This search looks for a crystal with a change in volume per atom of −1.3 %, within 0.1 %, among 12 point defects in crystals that contain selenium. Each candidate is calculated separately with PBE+D3(BJ) as implemented in VASP.

The distance to the site's neighbours of each candidate is known from earlier calculations and is listed below.

```
candidate,crystal structure,defect,mean distance to neighbours (Å)
TaWSe2S2,P3m1,"Sc-doped, cell of 24 atoms",2.58
Pt4Te3Se3S2,P3m1,"P-doped, cell of 36 atoms",2.37
TiPtSe4,P-3m1,"As-doped, cell of 24 atoms",2.57
ZrHf3Se2S6,Cm,"As-doped, cell of 24 atoms",2.70
TiPt2Se4S2,P3m1,25% As,2.48
ZrSn2Se2S4,P3m1,"Hf-doped, cell of 36 atoms",2.61
HfSe2,CdI2 type,"P-doped, −0.75% biaxial strain in the (0001) plane, cell of 27 atoms",2.53
Ga3InSe2S2,P3m1,"I-doped, cell of 32 atoms",2.96
TiPd2Te4Se2,P3m1,"Cl-doped, cell of 36 atoms",2.56
InSe,R3m,"Zn-doped, cell of 28 atoms",2.52
W4Se7S,P3m1,"Bi-doped, cell of 36 atoms",2.89
Pt4Te3Se5,P3m1,"As-doped, cell of 36 atoms",2.51
```

Earlier results for point defects in crystals that contain selenium show that those with a larger distance to the site's neighbours mostly have a larger change in volume per atom. This guides the choice of candidates.

The search begins with As-doped TiPtSe4, which gives −0.9 %. This is above the target, so a crystal with a smaller distance to the site's neighbours is taken next: P-doped HfSe2, with a distance to the site's neighbours of 2.53 Å. It gives −1.4 %. P-doped HfSe2 meets the target with −1.4 %, after two runs.